Locating a crystal with a chosen shear modulus among crystals that contain potassium

The question is which of 10 crystals that contain potassium has a shear modulus of 33.62 GPa, within 3.00 GPa. We calculate the shear modulus for one candidate at a time, with MACE-MPA-0 in MACE.

We begin from values obtained in earlier calculations. The formation energy of each candidate is shown below.

| candidate | structure | formation energy (eV/atom) |
|---|---|---|
| KBaHfNbO6 | F-43m | -3.0746 |
| K2TaI6 | Fm-3m | -1.0501 |
| K3AuO | Pm-3m | -0.8050 |
| KLaZrTiO6 | P2/m | -3.1995 |
| KSrIn3P4 | P-43m | -0.1085 |
| K2Pd3Te4 | Fddd | -0.6316 |
| K3NbAg6P2S12 | I222 | -0.5591 |
| KLi2Ta2Nb2AgO12 | R3 | -2.5308 |
| KGdTe2 | R-3m | -1.4478 |
| KLi2CuO2 | I4mm | -1.3988 |

For crystals that contain potassium, earlier results indicate that the shear modulus is mostly lower when the formation energy is higher. The next candidate is chosen with this in mind. For KBaHfNbO6, the first candidate, the shear modulus is 98.06 GPa. The value exceeds the target. A candidate with a higher formation energy is K2TaI6 (-1.0501 eV/atom), and its result is 5.93 GPa. Linear estimate from the last two points: a formation energy of about -1.6586 eV/atom. The closest remaining candidate is KGdTe2, at -1.4478 eV/atom, and it yields 15.51 GPa. The last two results, on a straight line, point to a formation energy of roughly -2.1996 eV/atom. Among those left, KLi2Ta2Nb2AgO12 is closest (-2.5308 eV/atom). Result: 33.01 GPa. The search is complete: this is the crystal we were after, found after four runs.